The aim here is to find the share of Ga replaced by Al at which Ga8As7P (Cm) has a formation energy of -0.474 eV/atom, give or take 0.008 eV/atom. Each run uses PBE in CP2K 2026.2. The available settings are limited to 0, 25, 62.5, 75 and 100 %.

At 25 %, the first result is -0.400 eV/atom.

The value is too high so far. One run is not enough to tell which direction helps, so we try 75 % next, which gives -0.479 eV/atom. This result is within tolerance, and the search is done.